Screening crystals that contain phosphorus for a wanted maximum zone-centre phonon frequency without LO shift

Among 13 crystals that contain phosphorus, the goal is a maximum zone-centre phonon frequency without LO shift of 669.1 cm⁻¹, within 10.0 cm⁻¹. Candidates are calculated individually with LDA using CP2K 2026.2. The bulk modulus values below come from earlier calculations, one for each candidate.

```
candidate          bulk modulus (GPa)
AlIn4AsP4 (Imm2)                71.67
Al2BAs2P (I-4m2)                94.20
Ga2CuPS2 (I-4m2)                92.54
InP (wurtzite)                  70.58
Al3PN2 (Imm2)                  146.70
Ga7AsP6 (R3m)                   87.42
Al4GaP5 (Imm2)                  89.01
Ga2AsP (R3m)                    81.23
B2PN (P3m1)                    228.92
AlSb2P3 (P-3m1)                 90.76
In2AsP (I-42d)                  64.54
Al4As3P (P3m1)                  77.72
AlIn2AsP2 (I-4m2)               72.37
```

Earlier results show that, for crystals that contain phosphorus, those with a higher bulk modulus mostly have a higher maximum zone-centre phonon frequency without LO shift. The choice of candidates follows this. Starting with InP, the calculated maximum zone-centre phonon frequency without LO shift is 336.0 cm⁻¹. Since the result is too low, I moved to a crystal with a higher bulk modulus, namely Al3PN2 (146.70 GPa), which gives 663.2 cm⁻¹. This crystal matches the target within tolerance, which ends the search.